## On the biaxial strain in the (001) plane needed for a given volume per atom in HfN (rock salt)

For HfN (rock salt), the aim is a volume per atom of 12.14 Å³, within 0.02 Å³, and the biaxial strain in the (001) plane needed for it is sought through calculations with SevenNet-0 in SevenNet 0.13.0. Runs could be performed at 0, +1, +2 and +3 % and at no other settings.

To begin with, a run at 0 % gives 11.68 Å³. The value so far was too low. Since stretching a crystal usually gives it more volume, the next run moved to +2 %, which gave 11.98 Å³. The last two runs, joined by a straight line, point to about +3.1 %. The closest available setting, +3 %, gives 12.14 Å³. That result is within the tolerance, and no further runs were needed.